At which strain along [010] under uniaxial stress does the volume per atom of Sc5InN6 (P2/m) reach 11.547 Å³, within 0.010 Å³? Calculations with MACE-MPA-0 in MACE 0.3.16 answer this. The possible settings are -2, -1, 0, +1 and +2 %, and no others.

First result: 11.765 Å³, at +1 %.
With the value too high and given that stretching a crystal usually gives it more volume, the search continues at −1 %: 11.623 Å³.
From a straight line through the last two runs, the estimate is −2.1 %. The run at −2 %, nearest to it, gives 11.553 Å³.
The result is within tolerance, which ends the search after three runs.